# Which biaxial strain in the (001) plane brings the in-plane stress of Mn2CuAsSe4 (Cm) to a set value

The task is to find the biaxial strain in the (001) plane at which the in-plane stress of Mn2CuAsSe4 (Cm) reaches 1.220 GPa, within 0.100 GPa. We answer it with PBEsol calculations in VASP 6.6.1. Calculations are available only at -2, -1, +1 and +2 %, so the answer has to be chosen from among these settings.

At +1 %, the first run gives a value of 0.590 GPa. The result up to now is too low. It is known that more stretching needs more tensile stress, so the setting should be changed in that sense, and we therefore try +2 %, obtaining 1.187 GPa. This meets the target of 1.220 GPa within the tolerance, which ends the search.